The question is at which biaxial strain in the (001) plane the density of TiO (C2/m) reaches 4.87 g/cm³, within 0.01 g/cm³. It is answered by calculations with r2SCAN in VASP 6.6.1. At settings other than -1, 0, +1 and +2 %, no runs could be done.

The first run, at 0 %, gives 4.93 g/cm³.

The current result is too high, and stretching a crystal usually lowers its density. This fixes the side on which the next setting is chosen. At +1 % the calculation gives 4.87 g/cm³. Since this value satisfies the tolerance, the search terminates after two runs.